The problem is to find the pressure at which the effective hole mass of Cs2AgBiIBr5 (I4mm) reaches 0.25 mₑ, within 0.01 mₑ. Calculations with PBEsol in Quantum ESPRESSO are used to answer it. Only the settings 0, 2, 4 and 6 GPa may be used for runs. Intermediate values are not accessible.

At 0 GPa, the initial run gives 0.33 mₑ. The first run was made at the extreme setting, and the value obtained is too high. Only settings on one side remain, so 4 GPa is taken next. It gives 0.27 mₑ. Drawing a straight line through the two most recent points, we expect the target at roughly 5.3 GPa. The closest setting we can use is 6 GPa. It gives 0.25 mₑ. This agrees with the target within the tolerance, and the search concludes.